Tuning the volume per atom of Cr2CoO4 (spinel) through the biaxial strain in the (111) plane

Our task concerns Cr2CoO4 (spinel). We look for the biaxial strain in the (111) plane at which its volume per atom is 10.812 Å³, within 0.020 Å³. The calculations use PET-OMat-S and run in UPET 0.3.1. Only the following settings can be chosen for a run: -2.25, -1.5, -0.75 and 0 %.

At 0 %, the first calculation yields 10.912 Å³. The current value is too high. Here the physics helps, since stretching a crystal usually gives it more volume. The next setting is therefore -0.75 %. It gives 10.808 Å³. We have hit the target within the tolerance. The search is over.